## Finding the biaxial strain in its plane that gives GaSe (single layer) a chosen minimum direct gap

At which biaxial strain in its plane does the minimum direct gap of GaSe (single layer) reach 1.98 eV, within 0.04 eV? We answer this with calculations using PBE in VASP 6.6.1. Only a fixed set of settings is available. These are -0.8, 0, +0.8 and +1.6 %.

A first run at −0.8 % gives 2.09 eV. The first run used the setting at one end of the range, and its result was too high. Only settings on one side of it are left. The next run uses +0.8 %. It gives 1.74 eV. A straight line through the last two runs reaches the target at about −0.30 %. The nearest available setting is 0 %. It gives 1.91 eV. The search ends without a match. The results for −0.8 % and 0 % lie on either side of 1.98 eV. Both miss the tolerance. We report 0 %, with 1.91 eV, as the closest. Between the two results, a straight line reaches 1.98 eV at about −0.31 %.